At which biaxial strain in the (110) plane does the maximum zone-centre phonon frequency without LO shift of LaIrSi3 (I4mm) reach 388.3 cm⁻¹, within 1.0 cm⁻¹? We answer this with r2SCAN calculations in the unnamed plane-wave code. Calculations are available only at -2.25, -1.5, -0.75 and 0 %.

We begin at 0 % and obtain 379.4 cm⁻¹. An end setting was tried first, and its result fell below the target. Settings on one side are left, so -0.75 % is run next, yielding 387.7 cm⁻¹. This meets the target of 388.3 cm⁻¹ within tolerance, ending the search after two runs.